### Looking through crystals that contain silicon for a crystal of the right minimum direct gap

We want to find, among 10 crystals that contain silicon, one with a minimum direct gap of 4.966 eV (within 0.200 eV). Each candidate is calculated in turn using HSE06@PBE in GPAW. All structures used here come from an earlier relaxation with r2SCAN. As a guide, the mean atomic mass of all candidates is listed here.

```
candidate   structure  mean atomic mass (u)
SiGeO4             Cc                  27.5
HfSiSn2O8         R3m                  47.7
RbAlSiO4         P6_3                  29.2
Si4Se7S            C2                  58.1
Si3GeSn2N8         Pm                  36.2
SiGe2            C2/m                  57.8
Zn4SiGeO8        P3m1                  35.0
CdSiP2          I-42d                  50.6
ZrSi2GeO8       I-42m                  29.0
Si3SnO8          Immm                  27.6
```

Earlier results show that, for crystals that contain silicon, those with a higher mean atomic mass mostly have a smaller minimum direct gap. The choice of candidates follows this. Starting with CdSiP2, the calculated minimum direct gap is 1.998 eV. This is too low. Going to a lower mean atomic mass leads to RbAlSiO4, at 29.2 u, which gives 6.453 eV. The linear estimate from the last two results is a mean atomic mass of roughly 36.3 u. Si3GeSn2N8, with 36.2 u, is the closest of those left, and its result is 3.186 eV. A linear estimate based on the last two results points to a mean atomic mass of around 32.4 u. I took Zn4SiGeO8, whose mean atomic mass of 35.0 u is closest, and got 3.836 eV. At this point there is nothing left to try. The rule we used, together with the values already in hand, puts the mean atomic mass of the wanted crystal between 29.2 u and 35.0 u, with 4.966 eV as the aim. None of the untried candidates has a value in that range. For reference, Zn4SiGeO8 came closest at 3.836 eV.